Locating a required minimum optical phonon frequency among crystals of space group R3m

The question is which of 10 crystals of space group R3m has a minimum optical phonon frequency of 16 cm⁻¹, within 3 cm⁻¹. The minimum optical phonon frequency is calculated for one candidate at a time with LDA in Quantum ESPRESSO 7.5.

The following table lists the candidates with their previously known mean atomic mass.

```
candidate  mean atomic mass (u)
Be3CdSe3S                  51.1
BaTiS3                     56.3
MgPbSe2                    97.4
HgZnTe2                   130.3
RbKIBr                     82.8
MgZnSe2                    61.9
CdHgAsI                   128.7
MgCdSe2                    73.7
MgHgSe2                    95.7
Al2PN                      24.7
```

Earlier results for crystals of space group R3m show that those with a higher mean atomic mass mostly have a lower minimum optical phonon frequency. This guides the choice of candidates.

The first candidate is BaTiS3, with a calculated minimum optical phonon frequency of 64 cm⁻¹.

Because the result lies above the target, the choice falls on a crystal with a higher mean atomic mass, namely MgPbSe2 (97.4 u). The calculated value is 16 cm⁻¹.

This lies within the tolerance, and the crystal is accordingly the one being looked for.